Using GPAW 26.7.0 with LDA, we calculate the electron affinity of 10 films that contain tellurium, one at a time, looking for a value of 4.23 eV within 0.03 eV. Each crystal structure was first relaxed with HSE06, and the calculations were then performed on the relaxed structures.

Earlier calculations have already provided the band gap for all the candidates, which are listed here.

```json
[
  {"candidate": "Sn2Te5(100)", "crystal structure": "C2/m", "film": "17.5 Å", "band gap (eV)": 0.708},
  {"candidate": "Zn2BeTeSe2(11-20)", "crystal structure": "P3m1", "film": "9.9 Å", "band gap (eV)": 1.742},
  {"candidate": "Sc2TeS2(010)", "crystal structure": "Immm", "film": "10.1 Å", "band gap (eV)": 1.228},
  {"candidate": "Ag2SnTe2Se(010)", "crystal structure": "Cmc2_1", "film": "13.4 Å", "band gap (eV)": 0.242},
  {"candidate": "Pb3TeSe2(110)", "crystal structure": "P2/m", "film": "11.4 Å", "band gap (eV)": 0.462},
  {"candidate": "SrGeTeO6(11-20)", "crystal structure": "P312", "film": "7.6 Å", "band gap (eV)": 1.684},
  {"candidate": "TeO2(100)", "crystal structure": "P2_12_12_1", "film": "10.7 Å", "band gap (eV)": 2.732},
  {"candidate": "ZnAlSbTe(11-20)", "crystal structure": "R3m", "film": "4.3 Å", "band gap (eV)": 1.850},
  {"candidate": "In2GeTe(110)", "crystal structure": "I-42d", "film": "6.8 Å", "band gap (eV)": 0.393},
  {"candidate": "Ga2GeTe(110)", "crystal structure": "I-42d", "film": "8.4 Å", "band gap (eV)": 0.581}
]
```

For films that contain tellurium, previous calculations suggest that as the band gap rises, the electron affinity tends to fall. We choose the next candidate on that basis. We start with Sn2Te5(100). Its electron affinity is calculated to be 4.06 eV. Too low. A smaller band gap should help, so Pb3TeSe2(110) is next, with a band gap of 0.462 eV. It gives 4.24 eV. That is within the tolerance, so the search ends here after two runs.